Runs with r2SCAN in the unnamed code determine the share of Sn replaced by Ge at which MgAu2Sn2Pb (R3m) has a lattice parameter a of 4.6069 Å, within 0.0030 Å. Runs are possible at 0, 7.14, 12.5 and 25 % only.

The initial setting is 25 %, and the result is 4.5549 Å.

The first result, from a setting at the end of the range, lies below the target. The remaining settings all lie on one side, and the search picks 12.5 % from them. This run returns 4.5815 Å.

A straight line through the last two runs reaches the target at about 0.6 %. The nearest available setting is 0 %, and it gives 4.6086 Å.

With this result inside the tolerance, the search concludes after three runs.